For ReTeS (F-43m), we look for the biaxial strain in the (001) plane that brings the volume per atom to 22.930 Å³, to within 0.020 Å³, using SevenNet-0 calculations in SevenNet 0.13.0. Runs can be done only at -0.75, 0, +0.75 and +1.5 %, and at no other settings.

First up is 0 %, giving 22.810 Å³. The value so far is too low. Since stretching a crystal usually gives it more volume, the next run uses +0.75 %, which gives 22.932 Å³.

Close enough to 22.930 Å³, so no further runs are needed. An interpolation between the runs puts the exact value of 22.930 Å³ at about +0.738 %.